Finding the strain along [11-20] under uniaxial stress that gave GaInTeSe (P-6m2) a set density

Task: find the strain along [11-20] under uniaxial stress at which the density of GaInTeSe (P-6m2) reached 5.26 g/cm³, within 0.01 g/cm³. Calculations were run with PBE+D3 in CP2K. Runs were possible only at 0, +1.2, +2.4 and +3.6 %.

A first calculation at +3.6 % gave 5.17 g/cm³. So far the result was too low. It is known that stretching a crystal usually lowers its density. On that basis +1.2 % was chosen next. It gave 5.23 g/cm³.

Fitting a straight line to the last two runs gave about 0.0 %. The closest setting on hand, 0 %, was run next and gave 5.26 g/cm³. That met the target within the tolerance. The search was closed after three runs.